The aim is to find the share of S replaced by Te at which the mean nearest-neighbour distance of Zr2Hf2Se3S5 (single layer) equals 2.609 Å to within 0.009 Å. I use PBE calculations carried out with VASP 6.6.1. I could only run calculations at 0, 20, 60, 80 and 100 %, so the answer is restricted to these settings.

I start at 0 % and obtain 2.584 Å.

I began at an extreme of the setting range and obtained a value below the target. That left settings on one side only, and I continued with 60 %, which yielded 2.650 Å.

From a linear estimate based on the last two runs, I expect the target near 23 %. I run the closest available setting, 20 %, and obtain 2.606 Å.

The result agrees with 2.609 Å within the tolerance, which concluded the search. In total I made three runs.